**Tuning the strain normal to the plane of ZrHf2SiO8 (I-4m2) by biaxial strain in the (001) plane**

Calculations with PET-OMat-S, performed in UPET, are used to determine the biaxial strain in the (001) plane at which ZrHf2SiO8 (I-4m2) attains a strain normal to the plane of 1.10 %, within 0.10 %. The setting can take only the values -1.5, -0.75, +0.75 and +1.5 %, and no others are available for calculation.

The first run, at +1.5 %, gives -0.94 %.

At this stage the result was too low. It is known that a crystal that is stretched in a plane usually gets thinner across it. Accordingly, the search moved to -0.75 %, where the calculated value was 0.52 %.

Drawing a straight line through the two latest results gives about -1.64 % for the target. The run is made at -1.5 %, the nearest available setting, and yields 1.06 %.

This satisfies the tolerance. In total the search comprised three runs.